# Selecting a crystal by density of states near the Fermi level from among films that contain thorium

Among 10 films that contain thorium, we look for one whose density of states near the Fermi level lies within 0.03 states/eV per atom of 1.22 states/eV per atom. The calculations use the unnamed code at the PBEsol level, one candidate at a time. The mean nearest-neighbour distance of each candidate is known from earlier calculations and is listed below.

```
candidate         crystal structure                     film  mean nearest-neighbour distance (Å)
ThAg2(11-20)                 P6/mmm                    4.8 Å                                 3.05
Th3LaNi4(100)                     –  14 Å, La at the surface                                 2.70
ThNi(100)                      Pnma                   20.8 Å                                 2.71
ThPt2Si2(100)                P4/nmm                    4.3 Å                                 2.53
Th4ZnAg(101)                      –   9 Å, Zn at the surface                                 3.01
Th2Ag(101)                   I4/mcm                    9.1 Å                                 3.04
ThInNi(10-10)                 P-62m                   12.5 Å                                 2.75
Th3Zn4Hg2(11-20)                  –   7 Å, Zn at the surface                                 2.84
Th8Sc2Al5(101)                    –  11 Å, Sc at the surface                                 2.99
ThLuAl6(11-20)                P-6m2                    6.3 Å                                 2.80
```

In earlier results for films that contain thorium, crystals whose mean nearest-neighbour distance is larger mostly have a density of states near the Fermi level that is higher as well. This trend steers the search. The first candidate is Th4ZnAg(101), with a calculated density of states near the Fermi level of 1.39 states/eV per atom. The result lies above the target. We therefore move to a smaller mean nearest-neighbour distance and try Th3Zn4Hg2(11-20) (2.84 Å), which gives 1.07 states/eV per atom. Since the value is too low, Th8Sc2Al5(101) is tried next because of its larger mean nearest-neighbour distance of 2.99 Å. Its result is 1.22 states/eV per atom. This is the crystal the search was looking for, so it ends here.